Using LAMMPS with Tersoff, we looked for the biaxial strain in the (0001) plane at which SiO2 (P3_221) attains a volume per atom of 14.026 Å³, accepting results within 0.030 Å³. Runs are available at -2.4, -1.2, 0, +1.2 and +2.4 % and at no other settings.

Our first calculation was done at 0 %. It yields 13.738 Å³. The value so far is too low. Since stretching a crystal usually gives it more volume, the next run moved to +2.4 %, which gave 14.043 Å³. That result lies within the tolerance, and no further runs were needed. The search took two runs in total.